Target: a formation energy of 0.2371 eV/atom, within 0.0500 eV/atom. Candidates: 13 crystals that contain aluminium. Each is calculated in turn with PET-MAD-S 1.6 in UPET.

Earlier calculations give the mean nearest-neighbour distance of each candidate:

```
candidate     structure  mean nearest-neighbour distance (Å)
Al3Ga3Ag2         P-4m2                               2.8375
YAlInN3            P3m1                               2.2352
Sc3AlInN5          P2/m                               2.1803
AlCu2Ag            Imm2                               2.6187
Al2InN3            Imm2                               1.9299
AlAgTe2              Pm                               2.7338
Al4As3P            Amm2                               2.4207
Al2GaBN4          I-42m                               1.7238
AlCd              Fd-3m                               2.9368
Al2Cu      antifluorite                               2.4949
AlGaIn2S4         I-42m                               2.4656
TiNbAl5W         P4/mmm                               2.7548
AlSb           wurtzite                               2.6752
```

In earlier results for crystals that contain aluminium, mean nearest-neighbour distance and formation energy mostly rise together. A candidate with a larger mean nearest-neighbour distance is therefore expected to have a higher formation energy.

Starting with AlSb gives -0.2556 eV/atom. Since the value is too low, AlCd is tried next for its larger mean nearest-neighbour distance of 2.9368 Å. It gives 0.2400 eV/atom. This crystal meets the target of 0.2371 eV/atom, and the search ends after two runs.